This section shows how to search a set of 10 crystals that contain oxygen for an effective hole mass of 2.8 mₑ, within 0.1 mₑ. The effective hole mass of each candidate is calculated in turn with r2SCAN in GPAW.

For each candidate, the minimum direct gap is known from earlier calculations and is shown below.

| candidate | structure | minimum direct gap (eV) |
|---|---|---|
| CsNbO3 | Amm2 | 4.85 |
| Hf3SnO8 | Pm-3m | 1.15 |
| LaLuSc2O6 | P-3m1 | 3.55 |
| VAg3O4 | C2/c | 1.45 |
| BaZrTiSnO6 | P4mm | 2.35 |
| YTaO4 | Cmmm | 3.27 |
| ZrSi2GeO8 | C2/m | 3.70 |
| ScNbO4 | Cmmm | 2.69 |
| MgZn4CdO6 | Cm | 1.11 |
| MgZn3Cd4O8 | Pm | 0.67 |

For crystals that contain oxygen, earlier results suggest a simple rule: where the minimum direct gap is larger, the effective hole mass is mostly larger as well. We let this rule guide the search.

1. Our starting candidate is MgZn4CdO6, whose effective hole mass is found to be 0.6 mₑ.
2. The result falls short of the target. Following the rule of thumb, we move to a larger minimum direct gap and calculate CsNbO3, whose minimum direct gap is 4.85 eV. The result is 2.9 mₑ.

Since the value lies within the tolerance, this is the crystal we set out to find. In total the search required two runs.